The question is at which pressure the mean nearest-neighbour distance of SiC (P3m1) reaches 1.883 Å, within 0.001 Å. This can be answered with calculations using PET-MAD-S 1.6 in UPET. Runs can be set up at 0, 2.5, 5 and 7.5 GPa, but not at any setting other than these.

Starting at 0 GPa, the calculation gives 1.886 Å. Here it helps to recall that pressure usually brings the atoms closer together. The value is currently too high, so the next run uses 2.5 GPa and gives 1.879 Å. The neighbouring settings 0 GPa and 2.5 GPa give results on either side of 1.883 Å, but both miss the tolerance, and there is nothing in between to try. The better of the two is 0 GPa, with 1.886 Å. Linear interpolation between them suggests the target would be reached at about 1.1 GPa.